### A target elastic constant C44 among crystals with the zinc-blende structure

This section searches 10 crystals with the zinc-blende structure for one with an elastic constant C44 of 21.8 GPa, to within 2.0 GPa. Candidates are calculated one at a time with PET-OMat-S+D3(BJ) in UPET.

For each candidate, the formation energy is already known from earlier calculations. These values are listed below.

| candidate | formation energy (eV/atom) |
|---|---|
| ZnSe | −0.657 |
| CdSe | −0.551 |
| ZnS | −0.875 |
| HgTe | −0.086 |
| InSb | −0.030 |
| GaP | −0.405 |
| GaAs | −0.290 |
| GaN | −0.616 |
| HgS | −0.194 |
| GaSb | −0.087 |

Among crystals with the zinc-blende structure, earlier results show that those with a higher formation energy mostly have a lower elastic constant C44. This trend guided the choice of candidates.

Starting with HgS, the calculated elastic constant C44 is 25.8 GPa. As this is above the target, the next candidate is GaSb, whose formation energy of −0.087 eV/atom is higher. Its calculation yields 39.5 GPa. Against the rule of thumb, GaSb lies further from the target than the previous candidate. Evidently the formation energy is not all that counts, and further candidates are considered. With the result too high, InSb is chosen next for its higher formation energy of −0.030 eV/atom. It gives 18.6 GPa. By a linear estimate from the last two runs, the target lies at a formation energy of about −0.039 eV/atom. The calculation for the nearest remaining candidate, HgTe with −0.086 eV/atom, gives 23.8 GPa. The result agrees with the target of 21.8 GPa within the tolerance, and the search among the crystals ends here.